Target for this series: a volume per atom of 11.419 Å³ for TaNbCN (P4/mmm), within 0.040 Å³, by adjusting the biaxial strain in the (001) plane. Calculations are done with PBE in GPAW. No settings other than -2.4, -1.2, 0, +1.2 and +2.4 % could be computed in this series.

A first calculation was made at 0 %. It gave 10.980 Å³.

Given that stretching a crystal usually gives it more volume, a value that is too low indicates on which side the next setting should lie. Accordingly, +1.2 % was chosen and gave 11.200 Å³.

According to a linear estimate based on the last two runs, the target lies at about +2.4 %. The nearest possible setting is +2.4 %, and it gave 11.424 Å³.

The target is thus met within the tolerance, and the search concludes.